The task is to find, among 14 crystals that contain tellurium, one with an elastic constant C11 of 149.0 GPa ± 4.0 GPa. The candidates are calculated one after another with rev-vdW-DF2 in VASP 6.6.1.

Values of volume per atom, known from earlier calculations, are as follows for each candidate.

```
candidate  structure  volume per atom (Å³)
MoTeSe         P-6m2                  22.8
WTeS          P6_3mc                  21.2
SnTe2           R-3m                  31.5
Pb2TeSe       P4/mmm                  32.1
Al2TeSe       P6_3mc                  28.2
WTe2             R3m                  25.7
WMoTe2S2       P-6m2                  21.3
ScSiTe3        P-31m                  30.2
BiSbTe3          R3m                  33.7
NbWTe4         P-6m2                  26.0
As2Te2Se        R-3m                  26.6
GaInTe2        P-6m2                  33.5
HfTe2      CdI2 type                  29.8
FeCoTe2        P-4m2                  21.3
```

For crystals that contain tellurium, earlier results suggest that a larger volume per atom usually comes with a lower elastic constant C11, so the choice follows that trend.

1. First, WTe2 is calculated, with an elastic constant C11 of 133.0 GPa.
2. The value is too low. Moving to a smaller volume per atom, we calculate MoTeSe, whose volume per atom is 22.8 Å³, and obtain 151.4 GPa.

The search ends here after two runs: this crystal meets the target.